Adjusting biaxial strain in the (0001) plane to reach a target band gap in HfSiC2 (R3m)

For HfSiC2 (R3m), the biaxial strain in the (0001) plane is sought at which the band gap equals 1.233 eV to within 0.006 eV. The band gap is calculated with PBEsol using VASP 6.6.1. No settings other than -2, -1, 0, +1 and +2 % could be computed in this series.

Starting at 0 %, the calculation yielded 1.182 eV.

As the value is too low and the direction is not yet known, a second point was calculated at −1 %. The result was 1.149 eV.

A straight line through the last two runs reaches the target at about +1.5 %. The nearest available setting, +2 %, gave 1.237 eV.

The target is thus met within the tolerance, and the search concludes.

A complete record of the runs, arranged in the order in which they were performed, is given below.

| strain (%) | band gap (eV) |
|---|---|
| 0 | 1.182 |
| −1 | 1.149 |
| 2 | 1.237 |